The task is to find the number of layers at which the minimum direct gap of GaInSe2 (Cm) reaches 2.801 eV, to within 0.030 eV. Calculations with HSE06@PBE in GPAW 26.7.0 are used to answer it. The geometries used here are those obtained from an earlier relaxation with r2SCAN+D3(BJ). Only the settings 1, 2, 3 and 4 layers are available for calculation.

The initial run was made at 2 layers and gave 2.370 eV. That is too low. To establish the direction, a second run at 1 layer was made, giving 2.783 eV. That is within tolerance. The required setting is 1 layer, giving 2.783 eV against a target of 2.801 eV, found in two runs.